### Finding a suitable mean nearest-neighbour distance among crystals of space group Amm2 that contain selenium

The task was to find which of 9 crystals of space group Amm2 that contain selenium had a mean nearest-neighbour distance of 2.76 Å, within 0.01 Å. The mean nearest-neighbour distance was calculated with LDA in SIESTA 5.4.2 for one candidate at a time.

The known mean atomic mass of the candidates is listed in the next table.

```
candidate     mean atomic mass (u)
Ge2SeS                          64
Zr2TeSe                         97
Pb2SeS                         131
Cd2Pb2TeSeS2                   114
Sn2SeS                          87
Zn2Cd2TeSeS2                    78
Sr2Zr2Te3Se3                    98
MgZn3Se2S2                      55
Mg7PbTe2Se6                     69
```

Earlier results showed a trend for crystals of space group Amm2 that contain selenium: those with a higher mean atomic mass mostly had a larger mean nearest-neighbour distance. This guided which candidate was tried.

1. The first candidate was Mg7PbTe2Se6, with a calculated mean nearest-neighbour distance of 2.60 Å.
2. This was too low, so a crystal with a higher mean atomic mass was chosen next: Zr2TeSe, whose mean atomic mass was 97 u. It gave 2.76 Å.

This matched the target of 2.76 Å, and the search was stopped.